To find which of 14 crystals that contain magnesium had a minimum direct gap of 6.0 eV (tolerance 0.2 eV), I calculated the minimum direct gap candidate by candidate using VASP 6.6.1 with HSE06.

For each candidate, the formation energy from earlier calculations is shown in the table.

| candidate | formation energy (eV/atom) |
|---|---|
| Mg2ZnCdSe4 (I-42m) | −1.109 |
| MgHgS2 (Cm) | −0.877 |
| Mg2TiGeO6 (C2/m) | −2.561 |
| Ca2MgO3 (P-3m1) | −2.886 |
| SrMg2AsP (P3m1) | −1.091 |
| MgZnS2 (P3m1) | −1.234 |
| BaMgF4 (Cmc2_1) | −3.887 |
| CaMg2AsP (P3m1) | −1.074 |
| Mg5TeSe4 (I4/m) | −1.295 |
| CsMg4As2P (P4/mmm) | −0.773 |
| Mg4CdSe3S2 (I-4m2) | −1.326 |
| MgZnSe2 (Pmc2_1) | −1.134 |
| MgSiAs2 (I-42d) | −0.413 |
| MgVPO6 (Cm) | −2.450 |

I relied on a trend seen in earlier results for crystals that contain magnesium: a higher formation energy mostly came with a smaller minimum direct gap. The search began with Mg5TeSe4, for which I got 2.4 eV. The result fell short, so the next pick was Ca2MgO3, which has a lower formation energy (−2.886 eV/atom). That gave 5.9 eV. The result was within the tolerance, so the search among the crystals ended here after two runs.